Our task is to find, among 11 arsenic-doped crystals that contain selenium, a crystal with a substitution energy of 0.67 eV, within 0.05 eV. Each candidate is calculated in turn with PBE+D3(BJ), using GPAW 26.7.0.

Before starting, we list the change in volume per atom of each candidate, which is known from earlier calculations.

\begin{tabular}{lrrr}
\hline
candidate & crystal structure & defect & change in volume (\%) \\
\hline
Hf3TiSe8 & P2/m & As-doped, cell of 24 atoms & -1.132 \\
Bi2Sb2Se3S3 & R3m & As-doped, cell of 30 atoms & -1.220 \\
ZrHfTe3Se & P3m1 & As-doped, cell of 36 atoms & -0.741 \\
W4Te3Se5 & P3m1 & As-doped, cell of 36 atoms & -1.135 \\
Ga2TeSe & R3m & As-doped, −1\% biaxial strain in the (0001) plane, cell of 28 atoms & -1.764 \\
WMoSe2S2 & P-6m2 & As-doped, cell of 24 atoms & -0.193 \\
W3MoTe5Se3 & Pm & As-doped, cell of 24 atoms & -1.159 \\
W3MoTe4Se4 & Pmm2 & As-doped, cell of 24 atoms & -2.221 \\
W3MoSe3S5 & Cm & As-doped, cell of 24 atoms & -0.933 \\
TaMoSeS3 & P3m1 & As-doped, cell of 24 atoms & -0.803 \\
Ta2W2Te3Se5 & P3m1 & As-doped, cell of 36 atoms & -0.249 \\
\hline
\end{tabular}

Among arsenic-doped crystals that contain selenium, a larger change in volume per atom has mostly gone together with a higher substitution energy in earlier results. We use this trend to decide which candidate to try next.

We start with As-doped Bi2Sb2Se3S3, whose substitution energy comes out as 1.32 eV. As the last result is too high, we pick As-doped W3MoTe4Se4, whose change in volume per atom of −2.221 % is smaller, and find 0.69 eV. This crystal thus meets the target of 0.67 eV within the tolerance, and the search is complete after two runs.